**Search over pressure for a target lattice parameter b in Zr2HfO6 (Immm)**

At what pressure does the lattice parameter b of Zr2HfO6 (Immm) come to 5.040 Å, within 0.001 Å? To answer this, we ran calculations with PET-OMAD-S in UPET 0.3.1 at a sequence of settings. The calculations could only be carried out at 0, 1.5, 3 and 4.5 GPa, so the answer has to be read from these settings.

The first run, at 0 GPa, gave 5.049 Å.

Since pressure usually shortens the lattice parameters, and the value found so far was too high, the search shifted to 1.5 GPa, where the result was 5.040 Å. Since this is within the tolerance, the search was complete.